The target is a volume per atom of 9.805 Å³ for NbVN2 (Pmm2), with a tolerance of 0.004 Å³. The setting to be varied is the strain along [010] under uniaxial stress. All runs use r2SCAN in VASP. Calculations are available only at the following settings: 0, +0.5, +1 and +1.5 %.

At +1.5 %, the starting point, the value is 9.835 Å³. So far the result is too high. It is known that stretching a crystal usually gives it more volume. The search therefore moves to +0.5 %. The value there is 9.776 Å³. A linear estimate from the last two results points to about +0.99 %. We take the closest setting, +1 %, and obtain 9.806 Å³. This is within the tolerance. No further run is needed.